# Finding the thickness of a film with (100) faces that gives Cu2Sb (P4/nmm) a chosen density of states near the Fermi level

The aim is to find the thickness of a film with (100) faces that brings the density of states near the Fermi level of Cu2Sb (P4/nmm) to 0.291 states/eV per atom, to within 0.030 states/eV per atom. Each run is a calculation with PBE in VASP 6.6.1. Calculations are available only at 4, 6.1, 8.1 and 10.1 Å.

The search begins at 6.1 Å, which gives 0.623 states/eV per atom.

Too high so far. A second run at 10.1 Å is needed to see which way to go, and it gives 0.305 states/eV per atom.

Since the value is now within the tolerance, no further runs are needed. The search took two runs in all.